### Finding the biaxial strain in the (0001) plane that gives HfSnSe2S2 (P3m1) a wanted maximum zone-centre phonon frequency without LO shift

Question: what biaxial strain in the (0001) plane gives HfSnSe2S2 (P3m1) a maximum zone-centre phonon frequency without LO shift of 317.7 cm⁻¹, within 1.0 cm⁻¹? Runs at several settings with PBE+D3(BJ) in the unnamed plane-wave code answer it. Only the following settings can be run: -1.5, 0, +1.5 and +3 %.

The first run, at 0 %, gives 327.2 cm⁻¹. The value is above the target. With a single point the direction is not yet known, so we try +3 % next and get 307.8 cm⁻¹. Drawing a straight line through the last two points puts the target near +1.5 %. We run at +1.5 %, the closest setting, and get 317.6 cm⁻¹. With this, the target 317.7 cm⁻¹ is met within the tolerance. The search is complete.